The search looked for a Fermi velocity of 2.25 ×10⁵ m/s, within 0.20 ×10⁵ m/s, among 12 crystals of space group Pmm2. Each candidate was calculated in turn in CP2K at the PBE level. All crystals were taken in structures that had already been relaxed with PBEsol.

Below, the already known mean atomic mass is listed for every candidate.

| candidate | mean atomic mass (u) |
|---|---|
| AlNi2Cu | 51.98 |
| CaHfAsBr | 93.35 |
| MgVPBr | 46.53 |
| VWC2 | 64.70 |
| ScTaAlGa | 80.65 |
| ScTiGa2 | 58.07 |
| TaNbSi2 | 82.51 |
| TiTaSi2 | 71.25 |
| AlNiCuRh | 63.03 |
| KTiSeO | 45.48 |
| AgAuPt2 | 173.75 |
| ScTaGa2 | 91.34 |

The choice of candidates followed earlier results for crystals of space group Pmm2, in which a higher mean atomic mass mostly came with a higher Fermi velocity.

1. The search began with ScTaGa2, which gave 3.09 ×10⁵ m/s.
2. Since the value exceeded the target, the next candidate was TiTaSi2, with a lower mean atomic mass of 71.25 u. Its result was 4.97 ×10⁵ m/s.
3. Against expectation, TiTaSi2 moved the result away from the target, showing that the mean atomic mass did not settle the matter. A candidate with a lower mean atomic mass was needed because the result was too high. KTiSeO, with 45.48 u, gave 1.88 ×10⁵ m/s.
4. Drawing a straight line through the previous two results pointed to a mean atomic mass of about 48.57 u. Among those left, MgVPBr (46.53 u) was closest. Its result was 2.30 ×10⁵ m/s.

MgVPBr met the target with 2.30 ×10⁵ m/s, after four runs.